# Which of the crystals of space group Imm2 that contain phosphorus meets a target Young's modulus

Which of 11 crystals of space group Imm2 that contain phosphorus has a Young's modulus of 133 GPa, within 3 GPa? The Young's modulus is calculated with r2SCAN in the unnamed plane-wave code, one candidate at a time.

Here is the mean nearest-neighbour distance for each candidate, taken from earlier calculations.

| candidate | mean nearest-neighbour distance (Å) |
|---|---|
| Ga5AsP3N | 2.271 |
| Al5AsP3N | 2.260 |
| In3As2P | 2.589 |
| Al3AsP2 | 2.384 |
| Ga3AsP2 | 2.373 |
| TaNbP2 | 2.533 |
| In3AsP2 | 2.570 |
| CuSi2P3 | 2.235 |
| In5AsP3N | 2.467 |
| Al2GaP3 | 2.368 |
| Al3As2P | 2.403 |

In earlier results for crystals of space group Imm2 that contain phosphorus, a lower Young's modulus mostly came with a larger mean nearest-neighbour distance, so the mean nearest-neighbour distance serves as a guide.

The first candidate is In3As2P, with a Young's modulus of 79 GPa.

That is too low, so a crystal with a smaller mean nearest-neighbour distance is next: In5AsP3N, whose mean nearest-neighbour distance is 2.467 Å. It gives 90 GPa.

Too low, so the next pick has a smaller mean nearest-neighbour distance. That is Ga3AsP2, at 2.373 Å, and it comes out at 134 GPa.

After three runs, the answer is Ga3AsP2, whose result of 134 GPa meets the target of 133 GPa.